The goal was to find, among 10 crystals that contain chlorine, a crystal with a density of 5.9 g/cm³, give or take 0.1 g/cm³. Candidates were calculated one by one with PBEsol in VASP 6.6.1.

The table gives the mean atomic mass of each candidate, known in advance.

| candidate | structure | mean atomic mass (u) |
|---|---|---|
| LiVNCl | P-6m2 | 26.83 |
| RbTlCl3 | Fm-3m | 79.24 |
| Cu2BrCl | Amm2 | 60.61 |
| ZnTl3Cl5 | I4/mcm | 95.09 |
| RbMgCl3 | P6_3/mmc | 43.22 |
| Zn3As2S2Cl8 | C2/m | 46.25 |
| K2PtCl4 | P4/mmm | 59.30 |
| TiClF | P6_3/mmc | 34.10 |
| Ba2BrClF2 | P2_1/m | 71.34 |
| Cs2Sn2BrCl5 | I4/mmm | 76.04 |

Previous calculations on crystals that contain chlorine had shown a tendency for the density to be higher when the mean atomic mass was higher. That tendency guided which candidate came next.

The calculation for Ba2BrClF2, the first candidate, gave 5.0 g/cm³. That was too low, so the next candidate had a higher mean atomic mass: ZnTl3Cl5, with 95.09 u. It gave 5.9 g/cm³. This crystal met the target, and the search ended there.